For InAs (zinc blende), the biaxial strain in the (110) plane is sought at which the volume per atom equals 29.37 Å³ to within 0.06 Å³. The volume per atom is calculated with PBE using GPAW. No settings other than 0, +1, +2 and +3 % could be computed in this series.

At +1 %, the result was 29.80 Å³. The present result is too high, and because stretching a crystal usually gives it more volume, the appropriate side of the range is clear. The next run, at 0 %, returned 29.41 Å³. The result agrees with the target of 29.37 Å³ within the tolerance, so no further runs are needed. The search took two runs.